The search covers 13 crystals of space group R3 and seeks a band gap of 3.651 eV, within 0.100 eV, using PBE+D3(BJ) in GPAW for one candidate after another. The calculations use crystal structures relaxed beforehand with another method, PBE. The following table lists the mean atomic mass of each candidate, which is already known.

```
candidate,mean atomic mass (u)
AlInO3,37.96
Al2GaInSe6,71.23
MgZn5O6,37.27
Ga3InO6,42.00
AlGa3O6,33.21
GaBi3O6,79.27
Al3GaO6,24.67
Ga5InN6,45.62
AlGaO3,28.94
Zn4SiGeSn2O12,39.58
K2BiSbO6,50.49
Al3BiO6,38.59
GaIn2BiO6,60.43
```

Earlier results for crystals of space group R3 show that those with a higher mean atomic mass mostly have a smaller band gap. This guides the choice of candidates.

The first candidate is K2BiSbO6. Its band gap is 1.555 eV. That is too low, so the next candidate has a lower mean atomic mass: Al3GaO6, with a mean atomic mass of 24.67 u. It gives 4.544 eV. The last two results, joined by a straight line, point to a mean atomic mass of about 32.38 u. AlGa3O6 (33.21 u) lies nearest and gives 3.020 eV. By a linear estimate, the target corresponds to a mean atomic mass of about 29.67 u. Of the candidates left, AlGaO3 with 28.94 u comes closest and returns 3.632 eV. This matches the target of 3.651 eV, and the search ends after four runs.